We search 8 crystals of space group Pm that contain iodine for one with a band gap of 1.487 eV to within 0.060 eV, running PBE+D3(BJ) calculations in GPAW 26.7.0 one candidate at a time. From earlier calculations we already know the mean nearest-neighbour distance of each candidate:

| candidate | mean nearest-neighbour distance (Å) |
|---|---|
| Sb4Se3SI4 | 2.7892 |
| WMoAs2I2 | 2.6418 |
| As4Se3SI4 | 2.6004 |
| Bi4Se3SI4 | 2.8922 |
| TaPtAs2I2 | 2.6311 |
| Hf2I3Br3 | 2.7556 |
| Mg2CdHgI8 | 2.7684 |
| Sb4SeS3I4 | 2.7360 |

In earlier results for crystals of space group Pm that contain iodine, mean nearest-neighbour distance and band gap mostly rise together: a larger mean nearest-neighbour distance tends to mean a larger band gap.

We start with TaPtAs2I2, whose band gap comes out as 0.000 eV. Too low. We move to Sb4Se3SI4, whose mean nearest-neighbour distance is larger at 2.7892 Å, and get 1.298 eV. We need to go up, so we try a larger mean nearest-neighbour distance: Bi4Se3SI4 at 2.8922 Å, which gives 1.464 eV. This is close enough, so the search ends with this crystal after three runs.